# Finding the pressure that gives CoCu (Cmmm) a chosen density

The density of CoCu (Cmmm) depends on the pressure. We look for the pressure that gives 9.632 g/cm³, within 0.040 g/cm³. For this we run MACE-MPA-0 calculations in MACE 0.3.16. Settings in between cannot be run. The allowed settings are 0, 5, 10 and 20 GPa.

At 0 GPa, the first run gives 8.786 g/cm³.

Our value is too low. It is known that pressure raises the density. This points to 5 GPa as the next setting. With 5 GPa, the value is 9.021 g/cm³.

Draw a straight line through the last two results. It meets the target near 18.0 GPa. The closest setting we can use is 20 GPa, which gives 9.613 g/cm³.

The tolerance is met. The search took three runs in total.